The task is to find the biaxial strain in the (0001) plane that brings the volume per atom of VN (NiAs type) to 8.166 Å³, within 0.010 Å³, with PBEsol calculations in Quantum ESPRESSO. Calculations are available only at -1, -0.5, 0, +0.5 and +1 %.

The initial run at 0 % yields 8.293 Å³. The result is too high, and because stretching a crystal usually gives it more volume, the search moves to -0.5 %, where the value is 8.231 Å³. A straight line through the last two runs reaches the target at about -1.02 %. The nearest available setting, -1 %, gives 8.167 Å³. With this value inside the tolerance, no further runs are needed.